The aim is to identify which of 13 crystals of four elements has a transverse speed of sound of 2.535 km/s within 0.100 km/s. Candidates are calculated one after another with PET-OMat-S+D3(BJ) in UPET.

For each candidate, the mean nearest-neighbour distance obtained in earlier calculations is shown below.

```json
[
  {"candidate": "ZnBe3Te2S2", "structure": "R3m", "mean nearest-neighbour distance (Å)": 2.25},
  {"candidate": "ZrTiCo2P2", "structure": "P-4m2", "mean nearest-neighbour distance (Å)": 2.37},
  {"candidate": "AlInAsP", "structure": "P3m1", "mean nearest-neighbour distance (Å)": 2.47},
  {"candidate": "AlInBN3", "structure": "P2_1", "mean nearest-neighbour distance (Å)": 1.73},
  {"candidate": "AlGaInP3", "structure": "Cm", "mean nearest-neighbour distance (Å)": 2.39},
  {"candidate": "SrAlInS4", "structure": "Ama2", "mean nearest-neighbour distance (Å)": 2.40},
  {"candidate": "AlGaCu2Te4", "structure": "I-4", "mean nearest-neighbour distance (Å)": 2.57},
  {"candidate": "Mg5PbTe2Se4", "structure": "Cm", "mean nearest-neighbour distance (Å)": 2.62},
  {"candidate": "Cd4HgTe3Se2", "structure": "Imm2", "mean nearest-neighbour distance (Å)": 2.74},
  {"candidate": "Rb2Au2ICl5", "structure": "P1", "mean nearest-neighbour distance (Å)": 2.56},
  {"candidate": "Cd4TeSe2S", "structure": "P-42m", "mean nearest-neighbour distance (Å)": 2.62},
  {"candidate": "ZnAlCuSe3", "structure": "Cm", "mean nearest-neighbour distance (Å)": 2.39},
  {"candidate": "AlIn2As2P", "structure": "I-4m2", "mean nearest-neighbour distance (Å)": 2.51}
]
```

Earlier results for crystals of four elements show that those with a larger mean nearest-neighbour distance mostly have a lower transverse speed of sound. This is used to guide the choice of candidates.

1. The search starts with ZrTiCo2P2, which gives 4.068 km/s.
2. A larger mean nearest-neighbour distance is sought in the next candidate because the last result lies above the target. This leads to Cd4HgTe3Se2, with 2.74 Å, which gives 1.420 km/s.
3. Drawing a straight line through the last two points, the target should sit near a mean nearest-neighbour distance of 2.58 Å. AlGaCu2Te4 is nearest among those left, with 2.57 Å, and comes out at 2.034 km/s.
4. From the last two results, a linear estimate points to a mean nearest-neighbour distance of roughly 2.43 Å. Among those left, SrAlInS4 is closest with 2.40 Å. It returns 2.549 km/s.

With this result inside the tolerance, the crystal is identified as the one sought, after four runs.